Which pressure gives SnSiO4 (Pmma) a volume per atom of 21.77 Å³, within 0.06 Å³? Runs with rigid-ion Morse in LAMMPS 22 Jul 2025 settle it. Runs are possible only at the following settings: 0, 1.5, 3, 4.5 and 6 GPa.

First run: 0 GPa, result 22.39 Å³. The current value is too high. It is known that pressure lowers the volume per atom. This points to 1.5 GPa, and the run there gives 22.06 Å³. The last two results, joined by a straight line, hit the target at about 2.8 GPa. A run at 3 GPa, the nearest setting, gives 21.75 Å³. The result lies within the tolerance, so no further run is needed.